Among 9 crystals that contain gallium, which one comes to a band gap of 1.679 eV, within 0.090 eV? To find out, LDA calculations are run in Quantum ESPRESSO, one crystal at a time. Before these calculations, the structures had been relaxed with PBE.

For every candidate the mean atomic mass is known in advance. It is given in the table below.

<table>
<tr><th>candidate</th><th>structure</th><th>mean atomic mass (u)</th></tr>
<tr><td>GaInAsP</td><td>R3m</td><td>73</td></tr>
<tr><td>AlGa2P3</td><td>I-4m2</td><td>43</td></tr>
<tr><td>GaP</td><td>zinc blende</td><td>50</td></tr>
<tr><td>AlGaBiAs</td><td>Pmm2</td><td>95</td></tr>
<tr><td>Al2Ga3P5</td><td>I-4m2</td><td>42</td></tr>
<tr><td>AlGa2InO6</td><td>R3</td><td>38</td></tr>
<tr><td>AlGaBiN</td><td>Pmm2</td><td>80</td></tr>
<tr><td>LaYGa2O6</td><td>R32</td><td>46</td></tr>
<tr><td>MnGa</td><td>P4/mmm</td><td>62</td></tr>
</table>

In previous results for crystals that contain gallium, the band gap is mostly smaller when the mean atomic mass is higher. That trend guides which candidate to try.

For GaInAsP, the first candidate, the result is 0.000 eV.

The result is too low. We move to a crystal with a lower mean atomic mass, LaYGa2O6 (46 u), which gives 3.405 eV.

A linear estimate through the last two points gives a mean atomic mass of about 60 u. The remaining crystal closest to that is MnGa, at 62 u. It comes out at 0.000 eV.

The linear estimate from the last two results is a mean atomic mass of about 54 u. The closest remaining candidate is GaP (50 u). It gives 1.355 eV.

After four runs, the search ends without a match. The results so far, together with the rule that guided the search, place the wanted mean atomic mass between 46 u and 50 u, but none of the untried candidates falls in that range. The closest result was that of GaP, at 1.355 eV.